Screening crystals of space group P6_3/mmc for a target density

This search targets a density of 10.541 g/cm³, within 0.200 g/cm³, among 12 crystals of space group P6_3/mmc. Each candidate is calculated separately with PET-MAD-S 1.6 in UPET.

The following table gives the known mean atomic mass of every candidate.

```
candidate  mean atomic mass (u)
ScInO3                       42
Nb3AlC2                      55
BaIn2P2                      86
SrIn2P2                      76
InAg2                       110
Mg2Cu3Si                     45
Ti2Al3C4                     25
Pd2Ge                        95
InCu2                        81
LiBeAs                       30
Zr2AlC                       55
Ti3SiB2                      32
```

Among crystals of space group P6_3/mmc, previous calculations indicate that those with a higher mean atomic mass tend to have a higher density. The search uses this trend.

1. For ScInO3, the first candidate, the density comes out as 5.401 g/cm³.
2. To raise the result, the search moves to a higher mean atomic mass with Pd2Ge (95 u), which gives 10.639 g/cm³.

After two runs, this crystal is identified as the one sought.